The question addressed here is the pressure needed for the change in volume per atom of CrNiO3 (R3c) to reach -3.929 % within 0.200 %. It is answered by PBEsol calculations run in VASP 6.6.1. Calculations are available only at 3, 6, 9 and 12 GPa.

Beginning at 12 GPa, the calculation returns -4.387 %.
A value that is too low at the extreme setting of the range leaves only one direction open. The search continued with 6 GPa and obtained -2.337 %.
The target lies between the results at 6 GPa and 12 GPa, so the next run is made at 9 GPa, which lies between them. It gives -3.382 %.
The neighbouring settings 9 GPa and 12 GPa give results on either side of -3.929 %, both outside the tolerance. No setting in the search satisfies it. The best available is 12 GPa, with -4.387 %, while a linear estimate puts the target at about 10.6 GPa.